This search goes through 11 sheets that contain tellurium one at a time, calculating the interlayer binding energy with LDA in SIESTA, until one reaches 0.3648 J/m² within 0.0100 J/m².

Previous calculations provide the layer spacing for every candidate, listed below.

| candidate | form | layer spacing (Å) |
|---|---|---|
| Cr2TeSe2 | parallel, Te over a deeper Se | 8.8519 |
| Bi2TeSe2 | parallel, Se over Bi | 9.9365 |
| MoTeS | turned 180°, Te over Mo | 6.4158 |
| ScSbTe3 | turned 180°, Te over a deeper Te | 10.1037 |
| ScBiTeSe2 | parallel, Te over a deeper Se | 9.6035 |
| Ga2TeSe | turned 180°, Te over Ga | 8.0793 |
| PtTe | parallel, Te over Pt | 6.9739 |
| WTeS | turned 180°, S over W | 6.4399 |
| InTe | turned 180°, Te over a hollow | 8.4664 |
| SnBiSbTe4 | turned 180°, Te over Te | 14.8971 |
| CoTe2 | parallel, Te over Co | 5.8109 |

Among earlier results for sheets that contain tellurium, those with a larger layer spacing mostly have a lower interlayer binding energy, which guides the choice here.

First up is ScSbTe3: its interlayer binding energy comes out at 0.2675 J/m². Too low. A smaller layer spacing should help, so InTe (8.4664 Å) comes next, giving 0.2342 J/m². For InTe the value went the wrong way despite the rule of thumb, which shows that the layer spacing does not decide everything. We carried on. Since the value falls short, we chose MoTeS, with a smaller layer spacing of 6.4158 Å, and obtained 0.3587 J/m². So this is the one, and the search is complete after three runs.